## The effective electron mass of crystals of four elements: a search for a target value

We seek, among 11 crystals of four elements, a crystal with an effective electron mass of 0.29 mₑ. A deviation of 0.03 mₑ is accepted. Each candidate is calculated separately with LAK, using VASP 6.6.1. Each structure had first been relaxed with a different method, PBE. The band gap of each candidate is known from earlier calculations. The values are listed below.

| candidate | structure | band gap (eV) |
|---|---|---|
| K2CdSiSe4 | I-4 | 2.65 |
| Cd4SiSnO8 | F-43m | 1.16 |
| LiYTeO | P3m1 | 0.57 |
| Ga4In2As3P3 | P3m1 | 0.38 |
| KLaTi2O6 | Amm2 | 2.72 |
| CsRbCl2O6 | R3m | 5.92 |
| YSc2AlN4 | P2/m | 0.95 |
| Mg2SiGeO6 | R3 | 5.41 |
| Sc2Ga2InN5 | R-3m | 1.68 |
| Li4H3IO3 | P2_1/m | 4.75 |
| Cd2SiSnN4 | Pc | 1.20 |

For crystals of four elements, earlier results indicate that the band gap and the effective electron mass tend to rise together. This informs which candidate to try.

1. First, Ga4In2As3P3 is calculated. Its effective electron mass is 0.20 mₑ.
2. The result lies below the target. We therefore turn to a crystal with a larger band gap: YSc2AlN4, at 0.95 eV. Its value is 0.30 mₑ.

With 0.30 mₑ for YSc2AlN4, the target is met. The search is finished after two runs.